Calculations with PBEsol in VASP are used to find out which pressure brings the static permittivity of Cs2AgBiBr6 (Fm-3m) to 12.15, to within 0.10. It should be kept in mind that runs are possible only at 0, 1.5, 3 and 4.5 GPa.

A first run is made at 0 GPa, and it gives 15.00. Since the first result was too high and it came from the setting at the very end of the range, the search had to move in the only direction left. This led to 1.5 GPa, which gave 13.28.

A straight line through the last two runs reaches the target at about 2.5 GPa. The nearest setting available is 3 GPa, which gives 12.22. Since this lies within the tolerance, no further runs are needed.